Dependence of the mean nearest-neighbour distance of ReO3 (ReO3 type) on biaxial strain in the (110) plane

For ReO3 (ReO3 type), the biaxial strain in the (110) plane yielding a mean nearest-neighbour distance of 1.9017 Å to within 0.0005 Å is sought. PET-OMat-S calculations with UPET are used for this purpose. Runs could be performed at 0, +0.5, +1 and +1.5 % only.

At +1.5 %, a value of 1.9048 Å is obtained. The value obtained so far was too high. Since stretching a crystal usually moves its atoms apart, the search was moved to +1 %, where 1.9016 Å was obtained. The result falls within the tolerance, and the search was terminated at this point.